Searching crystals of space group P6_3/mmc that contain antimony for a target maximum atomic spin moment

The task is to find, among 8 crystals of space group P6_3/mmc that contain antimony, a crystal with a maximum atomic spin moment of 3.661 μB, to within 0.100 μB. Each candidate is calculated separately with PBEsol in VASP.

For each candidate the volume per atom is already known from previous calculations, as shown below.

```
candidate   volume per atom (Å³)
EuAuSb                      25.2
EuAgSb                      25.1
EuZnSb                      24.3
EuCuSb                      23.1
MnSbO3                      12.7
EuPdSb                      24.0
Ba2Mn2Sb2O                  26.2
MnNi2Sb                     14.1
```

For crystals of space group P6_3/mmc that contain antimony, earlier results link a larger volume per atom to a larger maximum atomic spin moment in most cases. The choice of candidates follows this rule.

For EuCuSb, the first candidate, the calculation gives 6.563 μB.

Since the value is above the target, the next choice is MnSbO3, whose volume per atom is smaller at 12.7 Å³. The result is 3.599 μB.

This crystal meets the target of 3.661 μB, and the search stops here.